Search among films that contain gallium for a given band gap

Which of 14 films that contain gallium has a band gap of 0.91 eV, within 0.07 eV? This was determined by calculating the band gap of one candidate at a time in VASP with PBE. From earlier calculations, mean nearest-neighbour distance is available for every candidate and is given in the table below.

| candidate | crystal structure | film | mean nearest-neighbour distance (Å) |
|---|---|---|---|
| Al2Ga3As4P(11-20) | R3m | 8.1 Å | 2.4325 |
| GaInAs2(11-20) | P3m1 | 6.3 Å | 2.5240 |
| GaInAsP(11-20) | P3m1 | 4.1 Å | 2.4002 |
| AlGaSbAs(11-20) | P3m1 | 4.2 Å | 2.4855 |
| AlGaBiSb(11-20) | – | 9 Å, Bi at the surface | 2.7117 |
| AlGa2P2N(010) | Cm | 7.3 Å | 2.0483 |
| Ga2In3P5(001) | – | 14 Å, Ga at the surface | 2.6160 |
| Ga2In2AsP3(11-20) | R3m | 10.2 Å | 2.4424 |
| GaInN2(110) | I-42d | 6.8 Å | 1.9660 |
| Ga2In3(100) | I4/mmm | 3.4 Å | 3.0470 |
| GaIn2SbAs2(010) | Imm2 | 19.6 Å | 2.5918 |
| LiGa2Ru(110) | – | 11 Å, Ga at the surface | 2.5780 |
| Ga5SbAs4(11-20) | R3m | 6.2 Å | 2.5004 |
| Al3Ga2Co5(110) | – | 10 Å, Ga at the surface | 2.4435 |

Earlier results for films that contain gallium indicate that those with a larger mean nearest-neighbour distance mostly have a smaller band gap, and the choice was guided by this. The search begins with GaIn2SbAs2(010). Its band gap comes out as 0.22 eV. The value is too low. A candidate with a smaller mean nearest-neighbour distance, GaInAsP(11-20) at 2.4002 Å, was calculated next and yields 1.89 eV. A linear estimate from the last two results places the target near a mean nearest-neighbour distance of 2.5126 Å. The closest remaining candidate is GaInAs2(11-20), at 2.5240 Å, which gives 0.88 eV. The search therefore stops here, since this is the crystal that was sought.